The aim was to identify, among 13 gallium-doped crystals, a crystal whose substitution energy equals 2.2 eV to within 0.2 eV. Calculations at the PBEsol level were run with VASP 6.6.1 for one candidate at a time.

The candidates are listed below together with their distance to the site's neighbours, taken from earlier calculations.

```
candidate   crystal structure                      defect  mean distance to neighbours (Å)
Cd3TeSeS                 P3m1  Ga-doped, cell of 36 atoms                             2.50
InN                  wurtzite  Ga-doped, cell of 36 atoms                             1.98
ZnS                       R3m  Ga-doped, cell of 32 atoms                             2.43
LaCuSi               P6_3/mmc  Ga-doped, cell of 24 atoms                             2.48
SiO2                     C2/c  Ga-doped, cell of 24 atoms                             1.81
NaLi6Sc                  R-3m  Ga-doped, cell of 32 atoms                             2.83
MnCO3                    R-3c  Ga-doped, cell of 40 atoms                             2.22
ZnCd3Te4                P-43m  Ga-doped, cell of 32 atoms                             2.76
BaAl2Sb2O7                R32  Ga-doped, cell of 48 atoms                             1.84
PbTiO3                   P4mm  Ga-doped, cell of 30 atoms                             2.55
Ba2ZnGe2O7            P-42_1m  Ga-doped, cell of 24 atoms                             1.85
CuAuSn2                    R3  Ga-doped, cell of 24 atoms                             2.77
YAgGe                   P-62m  Ga-doped, cell of 27 atoms                             2.87
```

Since, for gallium-doped crystals, a larger distance to the site's neighbours has mostly been accompanied by a lower substitution energy in earlier results, candidates are chosen with this in view.

The first candidate was Ga-doped ZnCd3Te4, for which a substitution energy of 0.8 eV was obtained. A result below the target was obtained, so Ga-doped ZnS was selected, having a smaller distance to the site's neighbours of 2.43 Å. The calculation gave 1.6 eV. A linear estimate from the last two results indicated a distance to the site's neighbours of about 2.18 Å. The nearest remaining candidate, Ga-doped MnCO3 (2.22 Å), yielded 1.3 eV. The result for Ga-doped MnCO3 moved away from the target, contrary to the rule of thumb. The distance to the site's neighbours is therefore not the only factor, and the search was continued. Since the last result was too low, a candidate with a smaller distance to the site's neighbours was taken. For Ga-doped InN (1.98 Å), −0.9 eV was obtained. For Ga-doped InN, the deviation from the target increased, in contradiction to the rule of thumb. Factors other than the distance to the site's neighbours must contribute, and further candidates were considered. A result below the target was obtained, so Ga-doped SiO2 was selected, having a smaller distance to the site's neighbours of 1.81 Å. The calculation gave 5.6 eV. Drawing a straight line through the previous two results pointed to a distance to the site's neighbours of about 1.90 Å. Among those left, Ga-doped Ba2ZnGe2O7 (1.85 Å) was closest. Its result was 2.1 eV. This crystal is therefore the one that was sought, and the search is ended.